Calculations with PBEsol in VASP are used to find the biaxial strain in the (0001) plane at which the maximum zone-centre phonon frequency without LO shift of Al3As2P (P3m1) equals 418 cm⁻¹ to within 1 cm⁻¹. Only the settings -2.4, -1.2, 0, +1.2 and +2.4 % were available for the runs.

A first run is made at 0 % and gives 426 cm⁻¹. Since the value is too high and one run alone cannot show the direction, a second run follows at +1.2 %, giving 422 cm⁻¹.

From a straight line through the last two points, about +2.4 % should reach the target. Running at the nearest setting, +2.4 %, gives 418 cm⁻¹. The tolerance is satisfied at this point, which concludes the search.